**Which biaxial strain in the (001) plane gives Hf2Ti3C2N3 (I4/mmm) the wanted mean nearest-neighbour distance**

We look for the biaxial strain in the (001) plane that brings the mean nearest-neighbour distance of Hf2Ti3C2N3 (I4/mmm) to 2.126 Å (tolerance 0.001 Å), calculating with LAK in VASP. Runs are restricted to 0, +0.8, +1.6 and +2.4 %, and no other settings can be requested.

At +2.4 %, the calculation gives 2.123 Å. +0.8 % is tried next and gives 2.138 Å. It was the only direction left, because the first run used an extreme setting and its value was too low. Since +0.8 % and +2.4 % bracket the target, we try +1.6 %, between them, and get 2.130 Å. Between +1.6 % and +2.4 % there is no further setting, and the target 2.126 Å lies between their results. Neither is within the tolerance. The closest result is 2.123 Å, from +2.4 %. Interpolating linearly, the target would be met at about +2.06 %.